Here the question was which of 13 crystals that contain selenium reaches a density of 5.259 g/cm³, to within 0.080 g/cm³. The candidates were done one after another with PBE in the unnamed plane-wave code.

What we did know from the start is the mean atomic mass of each crystal:

| candidate | structure | mean atomic mass (u) |
|---|---|---|
| SiSnTeSe3 | P4/mmm | 85.22 |
| Sb2Se5 | P-3m1 | 91.20 |
| Ge2Sb2Se | Amm2 | 93.55 |
| Si3Se2 | R-3m | 48.44 |
| K2HfSe3 | P4/mmm | 82.27 |
| GaSe2 | cubic Laves | 75.89 |
| Y2SiSe | P4mm | 71.22 |
| CaSe | CsCl type | 59.52 |
| Be3Se2O | P3m1 | 33.50 |
| BaCaSe3 | cubic perovskite | 82.86 |
| Mg3Se | Cu3Au type | 37.97 |
| GaInSe | P-6m2 | 87.84 |
| AlHgSe2 | P-3m1 | 96.38 |

The choice is guided by earlier results for crystals that contain selenium: in those, a higher mean atomic mass mostly came with a higher density.

The search begins with Si3Se2. Its density is 4.104 g/cm³.

The value is too low. Going to a higher mean atomic mass leads to Y2SiSe at 71.22 u, which gives 5.019 g/cm³.

A linear estimate from the last two runs gives a mean atomic mass of roughly 77.20 u. The nearest crystal still available is GaSe2 (75.89 u), with a result of 5.271 g/cm³.

This is close enough to the target of 5.259 g/cm³, so the search ends here, after three runs.